## Picking out one of the crystals that contain scandium by its density

Which of these 10 crystals that contain scandium has a density of 8.9 g/cm³, within 0.1 g/cm³? I calculated the density one candidate at a time with PET-OMat-S in UPET 0.3.1. For reference, the mean atomic mass of each candidate, known beforehand:

| candidate | structure | mean atomic mass (u) |
|---|---|---|
| BaSc2SnO6 | R32 | 44.19 |
| ScVSi4 | F222 | 34.71 |
| Mg2ScVO6 | Cc | 24.05 |
| Sc2Hf2CuAg3 | I4mm | 104.26 |
| Sc3GeSn | Pm-3m | 65.24 |
| ScCo | CsCl type | 51.94 |
| LaScH6 | R-3m | 23.74 |
| YScAl2N4 | R-3m | 30.48 |
| Li2ScTiRh4 | R-3m | 64.79 |
| Sc3Al2N5 | I4/mmm | 25.89 |

Earlier results for crystals that contain scandium show that those with a higher mean atomic mass mostly have a higher density as well. That guides which candidate to try.

LaScH6 goes first and comes out at 4.4 g/cm³. The result is below the target, so the next candidate should have a higher mean atomic mass. Sc2Hf2CuAg3 has 104.26 u and comes out at 8.9 g/cm³. This crystal fits the target of 8.9 g/cm³. The search ends here.